Out of 13 films that contain aluminium, I wanted one whose electron affinity came to 2.147 eV within 0.090 eV. I ran HSE06 calculations in VASP, one candidate after another. All structures had been relaxed with PBE first, and the calculations here were done on those. Earlier calculations had given the band gap for every candidate, listed below.

```
candidate	crystal structure	film	band gap (eV)
SrCaAl4Si4(11-20)	–	8 Å, Sr at the surface	0.8
AlBSbAs(11-20)	R3m	7.8 Å	1.3
AlBAs2(11-20)	R3m	3.7 Å	2.2
Al2O3(0001)	R-3c	8.7 Å	6.3
AlIn4As5(010)	Cm	8.6 Å	1.6
Sc3Al2InN6(11-20)	–	9 Å, In at the surface	1.4
AlHO2(110)	Pnma	6.9 Å	4.8
AlInCdO4(11-20)	R3m	8.4 Å	2.5
Al5As3P2(11-20)	R3m	8.0 Å	1.9
AlGaInAs3(100)	Imm2	6.2 Å	0.9
HfAl2PbO6(11-20)	P-3m1	3.5 Å	3.8
CsAlBr4(100)	Pnma	12.6 Å	5.6
Al6As5P(10-10)	P31m	18.1 Å	2.2
```

Earlier results for films that contain aluminium showed that those with a larger band gap mostly had a smaller electron affinity, so I used that to guide the choice.

My first pick was Al5As3P2(11-20), with a result of 4.040 eV.

The result was above the target, so the next candidate needed a larger band gap. I chose CsAlBr4(100) (5.6 eV), which gave 2.103 eV.

Since that was close enough to 2.147 eV, this crystal was the one sought.